Which of 8 tantalum-doped crystals has a change in volume per atom of 0.352 %, within 0.070 %? The change in volume per atom is determined for one candidate at a time with the unnamed plane-wave code using LDA. The table below lists the distance to the site's neighbours of each candidate, taken from earlier calculations.

| candidate | crystal structure | defect | mean distance to neighbours (Å) |
|---|---|---|---|
| MnMoO4 | P2/c | Ta-doped, cell of 24 atoms | 1.9749 |
| HfAl3 | I4/mmm | Ta-doped, cell of 40 atoms | 2.8222 |
| ZrTiO4 | I-4m2 | Ta-doped, −1% biaxial strain in the (001) plane, cell of 30 atoms | 1.9729 |
| Ti | P6/mmm | Ta-doped, cell of 36 atoms | 2.8150 |
| ZrHf2Ti2N5 | R3m | Ta-doped, cell of 40 atoms | 2.1928 |
| TiO2 | P4_2/mnm | Ta-doped, cell of 24 atoms | 1.9656 |
| Zr2NbMoN4 | Pmm2 | Ta-doped, cell of 32 atoms | 2.2074 |
| ZrHfC | Pmn2_1 | Ta-doped, cell of 24 atoms | 2.1705 |

The choice of candidates was guided by earlier results for tantalum-doped crystals, in which a larger distance to the site's neighbours is mostly accompanied by a smaller change in volume per atom. Calculated first, Ta-doped TiO2 has a change in volume per atom of 1.971 %. As the result exceeds the target, the search turns to a crystal with a larger distance to the site's neighbours, namely Ta-doped Ti (2.8150 Å), and obtains 0.316 %. The crystal thus satisfies the requirement, and the search concluded after two runs.